For Si4GeSn3 (P3m1), the biaxial strain in the (0001) plane is varied until the in-plane stress reaches 2.36 GPa within 0.30 GPa. All runs use r2SCAN in VASP. The set of permitted settings is limited to -1.6, -0.8, +0.8 and +1.6 %.

The search starts at −1.6 %, where the result is −2.68 GPa.

It is known that more stretching needs more tensile stress. As the value so far is too low, −0.8 % is the appropriate next setting. It yields −1.30 GPa.

A straight line through the last two runs reaches the target at about +1.32 %. The nearest available setting is +1.6 %, which gives 2.37 GPa.

The target of 2.36 GPa is met within the tolerance after three runs.

The complete sequence of runs, as performed, is given in the table that follows.

```
strain (%)  in-plane stress (GPa)
−1.6                        −2.68
−0.8                        −1.30
1.6                          2.37
```